Selecting crystals that contain selenium by their band gap: a worked example

Among 11 crystals that contain selenium, we look for a band gap of 0.98 eV with a tolerance of 0.05 eV. The band gap of each candidate is calculated with LDA in Elk 10.4.9, one at a time. The crystal structures were relaxed beforehand with a different method, PBEsol.

The mean atomic mass is known for all candidates and is given below.

| candidate | mean atomic mass (u) |
|---|---|
| ZrSe2 (fluorite) | 83.06 |
| Cd4Te2SeS (Pm) | 101.98 |
| Y2SeO2 (P-3m1) | 57.76 |
| LiSbSe2 (R-3m) | 71.66 |
| ZnHgTeSe (R3m) | 118.14 |
| ZnCdSeS (P3m1) | 72.21 |
| GeSe (zinc blende) | 75.80 |
| CdHgSeS (P3m1) | 106.01 |
| Pb3TeSeS (P3m1) | 143.37 |
| HgPbSeS (P3m1) | 129.71 |
| AlAgSeS (I2_12_12_1) | 61.47 |

The choice is guided by earlier results for crystals that contain selenium. In these, the crystals with a higher mean atomic mass mostly have a smaller band gap.

First, CdHgSeS is calculated. The result is a band gap of 0.00 eV.

The result is below the target. The next choice is a crystal with a lower mean atomic mass: AlAgSeS, at 61.47 u. It gives 1.36 eV.

From the last two results, a straight line points to a mean atomic mass near 73.92 u. ZnCdSeS is nearest among those left, with 72.21 u, and gives 0.98 eV.

The result lies within the tolerance around the target, which makes this crystal the answer to the search.